For YSb (rock salt), the share of Sb replaced by As is sought at which the lattice parameter a comes to 4.3818 Å, within 0.0100 Å. Each run is a calculation with PBE in VASP. The set of settings at which calculations were possible is limited to 0, 33.3, 66.7 and 100 %.

Calculated at 33.3 %, the value is 4.3160 Å. As the value is too low and the direction of change is not yet known, a further calculation is performed at 66.7 %. It gives 4.2212 Å.

A linear estimate from the last two runs places the target near 10 %. The closest setting that can be used is 0 %, and there the value is 4.3870 Å. The target is thus reached within the tolerance, and the search ends here.